At what strain along [1-100] under uniaxial stress would the mean nearest-neighbour distance of WMo2C3 (P-6m2) reach 2.1835 Å, within 0.0004 Å? Calculations with PBEsol in GPAW were used to find out. Only a fixed set of settings was available for the simulations: -2, -1, 0, +1 and +2 %.

The initial run was made at 0 % and gave 2.1822 Å.

The value so far was too low. Since stretching a crystal usually moves its atoms apart, the next run used +2 %, which gave 2.1845 Å.

Fitting a straight line to the last two runs gave an estimate of about +1.1 %. The closest available setting was +1 %, and it yielded 2.1834 Å.

This result fell within the tolerance, so no further runs were needed. In all, the search took three runs.